# Searching among crystals that contain silicon for a chosen minimum optical phonon frequency

This study searches among 10 crystals that contain silicon for one with a minimum optical phonon frequency of 119.82 cm⁻¹, to within 4.00 cm⁻¹, calculating candidates one by one with revPBE in VASP.

For each candidate, the volume per atom has been computed before. The following table lists these values.

| candidate | structure | volume per atom (Å³) |
|---|---|---|
| Si7Ge | P-4m2 | 21.100 |
| SiGe | P-3m1 | 22.449 |
| Si2Ge | P3m1 | 21.835 |
| Pt2Si | I4/mmm | 15.966 |
| WSi2 | P6_222 | 13.679 |
| SiGe7 | Amm2 | 24.075 |
| SiC | wurtzite | 10.595 |
| Si5Ge | Imm2 | 21.236 |
| Si3Ge | P3m1 | 21.514 |
| Si2Ge3Sn | I-4m2 | 24.962 |

Previous work on crystals that contain silicon indicates that a larger volume per atom usually accompanies a lower minimum optical phonon frequency. This relation helps decide which candidate to try next.

For Pt2Si, the first candidate, the result is 126.34 cm⁻¹. The result lies above the target, so the next choice is Si5Ge, with a larger volume per atom of 21.236 Å³. This gives 118.97 cm⁻¹. This crystal is therefore the one that was looked for, and the search ends here.